**Searching over strain along [11-20] under uniaxial stress for a target band gap in MoSeS (P-6m2)**

At which strain along [11-20] under uniaxial stress does the band gap of MoSeS (P-6m2) come to 0.742 eV, within 0.004 eV? I answered this with PBE+D3(BJ) calculations in GPAW. The available settings are -1.5, -1, -0.5 and 0 %. No runs are possible between or beyond these values.

I began with a run at -0.5 % and got 0.690 eV. The value is too low, and one run alone does not show the direction. A second run at 0 % gave 0.650 eV.

Drawing a straight line through the last two results, I expected the target near -1.15 %. The closest setting I could use was -1 %, which gave 0.731 eV. The value moved the right way, not far enough. At -1.5 %, further on, I got 0.741 eV. Since this lies within the tolerance, no further runs were needed. The search took four runs in total.